**Thickness of a film with (11-20) faces and the minimum direct gap of AlGaPN (P3m1)**

The thickness of a film with (11-20) faces required for AlGaPN (P3m1) to have a minimum direct gap of 1.193 eV, within a tolerance of 0.050 eV, is found through a series of PBEsol calculations in VASP 6.6.1. Runs can be carried out at 3.5, 5.2, 7 and 8.7 Å, and at no other setting.

At 5.2 Å, the initial run gives 1.338 eV. As the value exceeds the target and the direction of change is not yet known, a further run at 7 Å is made. It yields 1.209 eV. The target of 1.193 eV is thereby met within the tolerance, and the search ends after two runs.